The goal is a strain normal to the plane of 0.425 % for Al3Cu2 (P-3m1), within 0.090 %. The setting varied is the biaxial strain in the (0001) plane. Calculations use rVV10 in VASP 6.6.1. Runs are possible only at the following settings: -2, -1, +1 and +2 %.

Run one uses -2 %. It yields 0.974 %.

The current value is too high. It is known that a crystal that is stretched in a plane usually gets thinner across it. The search therefore moves to -1 %, which gives 0.452 %.

The result matches the target of 0.425 % within the tolerance. No further runs are needed.